Which of the crystals of space group Cmcm that contain oxygen has the wanted band gap: work so far

Using HSE06 in VASP, we calculate the band gap of 13 crystals of space group Cmcm that contain oxygen one at a time until we find one at 2.451 eV, within 0.200 eV. We did not relax the structures with the same method. They had been relaxed with PBEsol before these calculations.

The following table lists the mean atomic mass of each candidate, known before the search.

| candidate | mean atomic mass (u) |
|---|---|
| Li4SnO4 | 23 |
| Rb2PbO3 | 71 |
| CsCuO | 71 |
| Cs2PbO3 | 87 |
| Li4GeO4 | 18 |
| CsCuO2 | 57 |
| CsAgO | 86 |
| SiO2 | 20 |
| TaNbO5 | 51 |
| Y3TaO7 | 51 |
| Li4SiO4 | 13 |
| Y3NbO7 | 43 |
| NiSO4 | 26 |

Within crystals of space group Cmcm that contain oxygen, earlier results link a higher mean atomic mass to a smaller band gap in most cases. This relation shapes the choice of candidates.

For the first candidate, Y3NbO7, the result is 4.324 eV.

Since the value is too high, we picked Rb2PbO3, which has a higher mean atomic mass of 71 u. The result is 2.791 eV.

The result is above the target, which points to a crystal with a higher mean atomic mass. Next is CsAgO (86 u), giving 2.451 eV.

With this value inside the tolerance, the search is complete and this crystal is the answer.